The task is to find the strain along [010] under uniaxial stress that brings the band gap of Sb2Se3 (Pnma) to 0.611 eV, within 0.010 eV. Calculations with LDA in CP2K 2026.2 answer it. We restrict the search to -3, -2, -1 and 0 %, since the setup allows runs at these settings only.

We begin with a run at 0 %, which gives 0.733 eV.

At the outermost setting the first run gives a value that is too high. The remaining candidates all lie on one side, and the next run, with −1 %, gives 0.616 eV.

The result matches 0.611 eV within the tolerance, and the search stops after two runs.